Here we have 11 crystals of space group P4/mmm, and we look for one with an effective electron mass of 0.159 mₑ, within 0.020 mₑ. The effective electron mass is calculated for one candidate at a time with PBE in CP2K. The crystal structures themselves come from an earlier relaxation with PBEsol, a separate method.

Before we start, it helps to look at the minimum direct gap of each candidate. These values come from earlier calculations:

```
candidate   minimum direct gap (eV)
HfGe2SnO6                     1.682
La2ZnSiO6                     2.524
BaSrZr2O6                     3.524
Ba3Hf2SnO9                    2.933
CsRbPb2I6                     1.169
BaSrHf2O6                     4.059
NaTlPb2I6                     1.191
NbInGe2O6                     1.642
Ba2ScTaO6                     1.331
BaSrTi2O6                     2.053
La2ZnSnO6                     2.514
```

To choose well, we use what earlier results show for crystals of space group P4/mmm, namely that a larger minimum direct gap mostly comes with a larger effective electron mass.

We start with La2ZnSnO6. Its effective electron mass comes out as 0.553 mₑ.

To bring the value down, we go to a crystal with a smaller minimum direct gap: CsRbPb2I6, at 1.169 eV. This gives 0.148 mₑ.

CsRbPb2I6 meets the target with 0.148 mₑ, after two runs.